Sought: the biaxial strain in the (110) plane that gives MnCo7 (P4/mmm) a volume per atom of 10.86 Å³, within 0.03 Å³. All runs were made with MEAM in LAMMPS. No settings other than -2, -1, 0, +1 and +2 % were considered in the calculations.

The value obtained in the first run, at +2 %, is 11.38 Å³. The next run used 0 %, which gave 11.12 Å³. This setting was chosen on the side indicated by physics, since stretching a crystal usually gives it more volume and the preceding value was too high. A straight line through the last two runs reaches the target at about −2.0 %. The nearest available setting is −2 %, which gives 10.85 Å³. The target 10.86 Å³ is thereby reached within the tolerance, and no further runs were made.